Exercise: screening crystals of space group Pmn2_1 that contain sulfur for a chosen bulk modulus

In this exercise I search 8 crystals of space group Pmn2_1 that contain sulfur for a bulk modulus of 110.7 GPa, within 3.0 GPa, calculating one candidate at a time with PET-OMat-S in UPET.

Here is the formation energy of each candidate, as known from previous calculations.

```
candidate    formation energy (eV/atom)
ZnCu2PbS4                         −0.37
Mg3Zn3Se4S2                       −1.01
CuAgAs2S2                         −0.12
MgAg2SiS4                         −0.66
MgCu2SiS4                         −0.71
Li2MgSiS4                         −1.18
MgAu2SiS4                         −0.55
Co2CS                              0.09
```

Among crystals of space group Pmn2_1 that contain sulfur, earlier results show that a higher formation energy mostly comes with a higher bulk modulus. So I use the formation energy to decide which candidate to try.

For MgAg2SiS4, the first candidate, I get a bulk modulus of 55.2 GPa. I need a higher value, so I go to a crystal with a higher formation energy. For CuAgAs2S2, with −0.12 eV/atom, I get 56.0 GPa. This is too low, so I take a crystal with a higher formation energy next: Co2CS, whose formation energy is 0.09 eV/atom. It gives 162.6 GPa. At this point I have to report that the search found nothing. From the rule I followed and the results collected, the formation energy of the wanted crystal should lie between −0.12 eV/atom and 0.09 eV/atom. No candidate still on my list has a formation energy in that range. For comparison, the closest result was Co2CS's, 162.6 GPa.